Using PBEsol in VASP 6.6.1, we search for the pressure that gives Ge (P6_3/mmc) a volume per atom of 21.8 Å³, within 0.1 Å³. Only the settings 0, 1.5, 3 and 4.5 GPa were available for the calculations.

At 0 GPa, the first calculation gives 22.8 Å³. The value so far is too high. Since pressure lowers the volume per atom, the next setting should lie on the side that corrects this, so we try 1.5 GPa, which gives 22.3 Å³. From the last two runs, a linear estimate gives about 3.0 GPa. We take the nearest available setting, 3 GPa, and obtain 21.9 Å³. That is close enough to the target of 21.8 Å³, and the search stops after three runs.

All of the runs described above are gathered in the table that follows, in the order they were made.

```
pressure (GPa)  volume per atom (Å³)
0                               22.8
1.5                             22.3
3                               21.9
```